### The strain along [001] under uniaxial stress required for a chosen mean nearest-neighbour distance in BP (zinc blende)

The problem is to find the strain along [001] under uniaxial stress at which the mean nearest-neighbour distance of BP (zinc blende) reaches 1.9696 Å, within 0.0006 Å. Calculations with r2SCAN in VASP are used to answer it. Only the settings 0, +0.8, +1.6 and +2.4 % may be used for runs. Intermediate values are not accessible.

The first run, at 0 %, gives 1.9625 Å.

Because stretching a crystal usually moves its atoms apart, a result that is too low tells us on which side of the current setting to look. The next run uses +1.6 % and yields 1.9697 Å.

This agrees with the target within the tolerance, and the search concludes.